## Screening of point defects in crystals that contain selenium by change in volume per atom

This entry records a search among 14 point defects in crystals that contain selenium for one with a change in volume per atom of 1.769 %, to within 0.100 %. Candidates are calculated one after another using PBE+D3(BJ) in the unnamed code. The distance to the site's neighbours of each candidate is known from earlier calculations and is listed below.

| candidate | crystal structure | defect | mean distance to neighbours (Å) |
|---|---|---|---|
| SiSeS | Pban | Br-doped, cell of 48 atoms | 2.671 |
| TiPtSe4 | P-3m1 | Rh-doped, cell of 36 atoms | 2.466 |
| Sn4Te3Se2S3 | Pm | Br-doped, cell of 24 atoms | 2.943 |
| Zr3Se4S2 | P-3m1 | P-doped, cell of 36 atoms | 2.549 |
| ZrHfSe2S2 | P3m1 | 25% In, +2.4% biaxial strain in the (0001) plane | 2.707 |
| WMoSe2S2 | P-6m2 | Bi-doped, cell of 24 atoms | 2.854 |
| W2TeSe3 | P3m1 | As-doped, cell of 24 atoms | 2.559 |
| W2Se3S | Cm | 8.33% Nb | 2.548 |
| ZrHfTe2Se2 | P3m1 | I-doped, cell of 24 atoms | 2.945 |
| SiSe2 | Ibam | Cl-doped, cell of 36 atoms | 2.337 |
| TaWSe2S2 | P3m1 | As-doped, cell of 24 atoms | 2.559 |
| ScVSe2S2 | P3m1 | Br-doped, cell of 24 atoms | 2.579 |
| Mo4SeS7 | Cm | 7.14% Cl | 2.489 |
| ZrSnSe2S2 | P2/m | Bi-doped, cell of 24 atoms | 3.033 |

Among point defects in crystals that contain selenium, a larger distance to the site's neighbours has in earlier results mostly gone with a larger change in volume per atom, and the selection is made accordingly. The search began with Bi-doped WMoSe2S2. Its change in volume per atom came out as 3.371 %. Too high. Following the rule of thumb, Br-doped ScVSe2S2 was chosen next for its smaller distance to the site's neighbours of 2.579 Å, and it gave 1.711 %. The result matches the target of 1.769 %, so this is the crystal that was looked for. The search took two runs.